Among 13 crystals of 5 elements, one with a bulk modulus of 30.16 GPa within 5.00 GPa is sought. PET-OMat-S calculations in UPET, one candidate at a time.

Earlier calculations give the mean nearest-neighbour distance of each candidate:

```
candidate	structure	mean nearest-neighbour distance (Å)
Al2GaInAsP3	Pmm2	2.4149
Ti2Al2Ni2CuRu	P4mm	2.5750
Sr2MgCd3Bi2Sb2	Cm	3.0442
Mg2BeCd2HgS6	Pm	2.3733
AlGa3SbAsP2	Amm2	2.4405
Al3GaIn2SbAs5	Cm	2.5302
Li8V2SbAsO12	C2	1.9988
Zr3VRuMoSi3	Pm	2.5999
CuAgHgGeTe4	Ama2	2.6450
Ga2AgAsSeS	C222_1	2.4354
Ca8SbAsP2I4	P-1	3.0106
Mg4Hg2Te4SeS	C2	2.6906
In12Bi2SbAs3P6	P1	2.6373
```

Previous results for crystals of 5 elements mostly pair a larger mean nearest-neighbour distance with a lower bulk modulus, and candidates are chosen accordingly.

1. Starting with Zr3VRuMoSi3: bulk modulus 164.52 GPa.
2. The result is too high, which points to a larger mean nearest-neighbour distance. The next candidate is therefore Sr2MgCd3Bi2Sb2, with a mean nearest-neighbour distance of 3.0442 Å, and it gives 33.47 GPa.

Close enough to 30.16 GPa, so this is the crystal sought.